At which share of Hf replaced by Ti does the band gap of ZrHf3O8 (P-42m) reach 3.41 eV, within 0.09 eV? To answer this, we ran PBEsol calculations in GPAW. We only have calculations at 0, 33.3, 66.7 and 100 %, so those are the settings to choose from.

Starting at 66.7 %, we get 2.97 eV. Too low so far. To see which way the value moves, we add a run at 33.3 %, which gives 3.39 eV. This lands within the tolerance around the target of 3.41 eV, so no further runs are needed.